Target for Te5Se (C2): volume per atom of 30.78 Å³, tolerance 0.01 Å³. The setting varied is strain along [001] under uniaxial stress. Calculations use PBE+D4 in CP2K 2026.2. The available settings are -1, -0.5, 0, +0.5 and +1 %, and no others can be run.

Starting at +1 %: 31.04 Å³. As stretching a crystal usually gives it more volume, a value that is too high calls for a step toward 0 %. That run gives 30.91 Å³.

Drawing a line through the last two results gives about -1.00 %. At -1 % the result is 30.78 Å³. At -1 % the result, 30.78 Å³, meets the target of 30.78 Å³.